## The thickness of a film with (11-20) faces that gives MgBe2As2 (P-3m1) a chosen band gap

The question here is at which thickness of a film with (11-20) faces the band gap of MgBe2As2 (P-3m1) reaches 2.3 eV, within 0.1 eV. It is answered with r2SCAN calculations in the unnamed code. Calculations for this entry are available only at 3.8, 7.5, 11.3 and 15.1 Å.

At 11.3 Å, the starting point, the calculation yields 1.2 eV. The value lies below the target. With only one point it is unclear in which direction to move, so the next run is at 15.1 Å. It gives 1.1 eV.

The last step went the wrong way, so the next run is at 7.5 Å, on the other side, and gives 1.5 eV. That moved toward the target without reaching it. Going further, to 3.8 Å, gives 2.2 eV. The answer is therefore 3.8 Å, with a value of 2.2 eV, reached in four runs.